Band gap screening of crystals of space group Pc that contain nitrogen against a target value

This section searches 8 crystals of space group Pc that contain nitrogen for one with a band gap of 0.7 eV within 0.1 eV. Each candidate's band gap is calculated in turn with PBE, using SIESTA. Each candidate's mean atomic mass is known beforehand and is given in the table below.

```
candidate  mean atomic mass (u)
HfCd2SiN4                  60.9
AlGaSbN                    58.1
Zn2SiGeN4                  35.9
ReMoN2O2                   57.0
Cd2SiSnN4                  53.5
Cd2SiGeN4                  47.7
Mg2SiGeN4                  25.7
Zn2GeSnN4                  47.3
```

For crystals of space group Pc that contain nitrogen, previous results indicate that the band gap is mostly smaller where the mean atomic mass is higher, and the search makes use of this. Starting with AlGaSbN gives a band gap of 0.0 eV. The value falls short of the target, so the next candidate should have a lower mean atomic mass. Cd2SiGeN4, at 47.7 u, gives 1.2 eV. Linear estimate from the last two results: mean atomic mass about 52.0 u. Closest remaining candidate: Cd2SiSnN4, at 53.5 u. Result: 0.7 eV. The result is within tolerance of the target, which identifies this as the crystal sought.